## Tuning the volume per atom of LuAl2BiO6 (Fm-3m) by pressure

Calculations with PBE in CP2K are used to find the pressure at which LuAl2BiO6 (Fm-3m) attains a volume per atom of 10.373 Å³, to within 0.020 Å³. Calculations are available only at the settings 0, 3, 6 and 9 GPa.

A first calculation at 0 GPa yields 10.541 Å³.

Physical reasoning fixes the next step. The present value is too high, and pressure lowers the volume per atom, so the search continues with 6 GPa, giving 10.239 Å³.

Following a straight line through the two latest results leads to about 3.3 GPa. The nearest setting, 3 GPa, produces 10.385 Å³.

This value lies within the tolerance of the target, so the search stops here.